At which pressure does the change in volume per atom of Hf2GeSnO8 (Cmm2) reach -0.91 %, within 0.10 %? Calculations with PBE in GPAW 26.7.0 answer this. Calculations are available only at the following settings: 2, 4, 6 and 8 GPa.

The first run, at 6 GPa, gives -2.79 %. This is too low, and a single run does not show which way to go. So a second run is made at 4 GPa. It gives -1.91 %.

Taking the last two runs and joining them with a straight line, we expect the target at roughly 1.7 GPa. The closest available setting, 2 GPa, gives -0.98 %. That is close enough to -0.91 %, and the search stops after three runs.